## Screening crystals that contain lithium for a given effective hole mass

This section identifies which of 8 crystals that contain lithium reaches an effective hole mass of 0.305 mₑ to within 0.050 mₑ. Each candidate is calculated in turn with PBEsol in CP2K 2026.2. Values of band gap for all candidates, known from earlier calculations, are collected in the table below.

\begin{tabular}{lrr}
\hline
candidate & structure & band gap (eV) \\
\hline
LiInTe2 & I-42d & 1.33 \\
LiNbS2 & P6\_3/mmc & 0.69 \\
LiZnPTe4 & I-4 & 0.30 \\
RbLiSe & P4/nmm & 2.23 \\
Li2TaNbSe6 & R3 & 0.44 \\
LiBC & P6\_3/mmc & 0.80 \\
BaLi2I4 & P-42m & 3.35 \\
SrLi2Nb2O7 & I4/mmm & 1.51 \\
\hline
\end{tabular}

The choice of candidates follows a trend from earlier results for crystals that contain lithium: a larger band gap mostly comes with a larger effective hole mass.

The calculation begins with BaLi2I4 and yields 2.297 mₑ. This is above the target, so a crystal with a smaller band gap is next: Li2TaNbSe6, with 0.44 eV. It gives 0.315 mₑ. This matches the target of 0.305 mₑ, so the search ends with this crystal.